We are looking among 14 films that contain selenium for one with a minimum direct gap of 2.15 eV, to within 0.08 eV. Each candidate is calculated separately with LDA in VASP 6.6.1.

Before starting, it helps to have the mean nearest-neighbour distance of each candidate at hand. These values come from earlier calculations:

```
candidate         crystal structure                    film  mean nearest-neighbour distance (Å)
Pb5SeS4(110)                 I4/mmm                   5.9 Å                               2.6947
Sb4Te5Se(110)                  C2/m                   7.1 Å                               2.7678
Mg2SeS(11-20)                   R3m                  10.1 Å                               2.4147
Sc2GeTe2Se2(100)               Imm2                   5.6 Å                               2.5908
CdHgTeSe(11-20)                P3m1                   6.6 Å                               2.6199
Sb4Te3Se3(010)                   Cm                   4.1 Å                               2.6308
Si5Se2O8(001)                     –  9 Å, Se at the surface                               1.6745
GaCuSe2(110)                  I-42d                   7.8 Å                               2.3315
Zn4SeS3(11-20)                 P3m1                   7.6 Å                               2.2602
SnPbSe2(110)                      –  9 Å, Sn at the surface                               2.8067
MgSe(001)                 rock salt                  13.6 Å                               2.6553
Pb2SeS(11-20)                   R3m                   8.4 Å                               2.7427
Ag2Se(100)                     Cmcm                   9.0 Å                               2.5472
Mg4Se3S(11-20)                  R3m                  10.3 Å                               2.4598
```

Earlier results tell us that for films that contain selenium, the minimum direct gap is mostly smaller when the mean nearest-neighbour distance is larger. That guides the choice here.

We start with Si5Se2O8(001), which gives 2.25 eV.

Too high. The next candidate is Zn4SeS3(11-20), with a larger mean nearest-neighbour distance of 2.2602 Å, and it gives 2.52 eV.

This goes against our rule of thumb: Zn4SeS3(11-20) took us away from the target. So the mean nearest-neighbour distance is only a rough guide, and the search goes on. To bring the value down we choose a larger mean nearest-neighbour distance: Mg2SeS(11-20) has 2.4147 Å and gives 2.84 eV.

With Mg2SeS(11-20) we went further from the target instead of closer. The mean nearest-neighbour distance clearly does not decide everything, but we continue. To bring the value down we choose a larger mean nearest-neighbour distance: MgSe(001) has 2.6553 Å and gives 2.11 eV.

This is close enough: MgSe(001) gives 2.11 eV.